# Finding the pressure that gives CO2 (P6_222) a chosen minimum direct gap

Which pressure gives CO2 (P6_222) a minimum direct gap of 8.21 eV, within 0.02 eV? To find out, we calculate the minimum direct gap with mBJ in VASP 6.6.1 at several settings. The crystal structures used here had been relaxed beforehand with r2SCAN. We can carry out runs at 0, 3, 6, 9 and 12 GPa and at no other settings.

We begin at 0 GPa and obtain 8.11 eV. An extreme setting was used first, and it produced a value below what we want. The search can only go one way from there. The next run, with 6 GPa, gives 8.33 eV. The last two points, joined by a straight line, reach the target at about 2.7 GPa. At 3 GPa, the nearest setting, the result is 8.22 eV. This result lies within the tolerance, which completes the search.